### Locating the biaxial strain in the (0001) plane at which AlGa3In2Sb6 (P3m1) reached the desired mean nearest-neighbour distance

We sought the biaxial strain in the (0001) plane at which AlGa3In2Sb6 (P3m1) had a mean nearest-neighbour distance of 2.6900 Å, within 0.0009 Å, and answered the question with r2SCAN in VASP 6.6.1. No settings other than -0.5, 0, +0.5 and +1 % could be used for the runs.

A first run was made at 0 %. It gave 2.6924 Å.

Because stretching a crystal usually moves its atoms apart, and the value up to this point was too high, -0.5 % was taken as the next setting. It yielded 2.6878 Å.

The results for -0.5 % and 0 %, two neighbouring settings, bracketed the target of 2.6900 Å without either lying within the tolerance, so no setting was found. The closest result, 2.6878 Å, came from -0.5 %. A linear estimate put the crossing at about -0.26 %.